**Screening of crystals of space group I-42d that contain selenium for a target band gap**

Among 8 crystals of space group I-42d that contain selenium, a crystal with a band gap of 1.56 eV within 0.08 eV is sought. The band gap is calculated for one candidate at a time, with r2SCAN in GPAW. The crystal structures had been relaxed beforehand with PBEsol. Known values of mean atomic mass for all candidates are given in the following table.

```
candidate  mean atomic mass (u)
KGaSe2                       67
TlCuSe2                     106
LiGaSe2                      59
InAgSe2                      95
CuAsSe2                      74
AlAgSe2                      73
GaAgSe2                      84
NaGaSe2                      63
```

For crystals of space group I-42d that contain selenium, earlier results indicate that the band gap is mostly smaller where the mean atomic mass is higher. Candidates are chosen accordingly. Calculation of the first candidate, NaGaSe2, yields 2.41 eV. As the last value lies above the target, CuAsSe2, with a higher mean atomic mass of 74 u, follows. It yields 0.29 eV. A linear estimate from the last two results places the target at a mean atomic mass near 67 u. The closest remaining candidate is KGaSe2, at 67 u, which yields 2.34 eV. The last two results, joined by a straight line, point to a mean atomic mass of about 70 u. The candidate AlAgSe2, with 73 u, lies closest and gives 1.71 eV. No crystal was found. The mean atomic mass sought was narrowed to the range from 73 u to 74 u by the results and the guiding rule, and no untried candidate falls within it. The closest value, 1.71 eV, was recorded for AlAgSe2.